Problem: find the strain along [001] under uniaxial stress for which the uniaxial stress of In2SiGeO7 (Cm) is -1.1 GPa, within 0.2 GPa. Method: calculations with MACE-MPA-0, carried out in MACE. The available settings are -1.6, -0.8, +0.8 and +1.6 %, and no other values can be run.

The first run, at +1.6 %, gives 2.1 GPa.

It is known that more stretching needs more tensile stress. Since the value so far is too high, this points the search toward -0.8 %, and that setting gives -1.0 GPa.

Since this value lies within the tolerance, no further run is needed.